The volume per atom as a search criterion across crystals of space group P-42_1m

Target: a volume per atom of 25.6 Å³, within 0.6 Å³. Candidates: 8 crystals of space group P-42_1m. Method: PBE in VASP 6.6.1, one candidate per run.

For each candidate, the known mean atomic mass is given below.

```
candidate  mean atomic mass (u)
BeS2                         24
ZnSe3                        76
ZnS3                         40
SnSiO4                       35
Bi2S3                       103
Be2F                         12
BeSe3                        61
SiO2                         20
```

This trend holds for crystals of space group P-42_1m in earlier results: a higher mean atomic mass mostly means a larger volume per atom. It guides the next choice.

The search begins with Be2F, which gives 11.5 Å³. Since this is too low, a crystal with a higher mean atomic mass is taken next: ZnSe3, with a mean atomic mass of 76 u, which gives 31.8 Å³. The last two results suggest, by a linear estimate, a mean atomic mass of about 56 u. BeSe3 is closest among those left, at 61 u. It yields 25.7 Å³. It meets the target within the tolerance. The search ends after three runs.